# Finding the biaxial strain in the (001) plane that gives SiGe2Pb (P-4m2) the wanted in-plane stress

At what biaxial strain in the (001) plane does the in-plane stress of SiGe2Pb (P-4m2) come to -0.72 GPa, within 0.09 GPa? This is settled by calculations with GPAW using PBEsol. Because runs can be performed only at -1, -0.5, +0.5 and +1 %, the discussion that follows is confined to these settings.

Starting at -0.5 %, one obtains -0.47 GPa.

The result so far was too high, and since more stretching needs more tensile stress, the next run used -1 %, which gave -0.94 GPa.

The search thus closed without success. Between the adjacent settings -1 % and -0.5 % the result passes through the target of -0.72 GPa, yet neither of them lies within the tolerance. The nearer is -1 %, which gives -0.94 GPa, and linear interpolation between the two results points to a setting of about -0.77 %.